# Finding the biaxial strain in the (001) plane at which Rb2Se (antifluorite) has a desired mean nearest-neighbour distance

Using GPAW 26.7.0 with MS2, we searched for the biaxial strain in the (001) plane that brought the mean nearest-neighbour distance of Rb2Se (antifluorite) to 3.501 Å, within a tolerance of 0.002 Å. Only the settings -0.75, 0, +0.75 and +1.5 % were available for the calculations.

A first calculation was performed at 0 % and yielded 3.480 Å.

The next step followed from the fact that stretching a crystal usually moves its atoms apart. Given that the value so far was too low, +1.5 % was evaluated and produced 3.502 Å.

This met the target of 3.501 Å within the tolerance, completing the search after two runs.

Exactly 3.501 Å would be reached at about +1.432 %, as estimated by interpolation between the runs.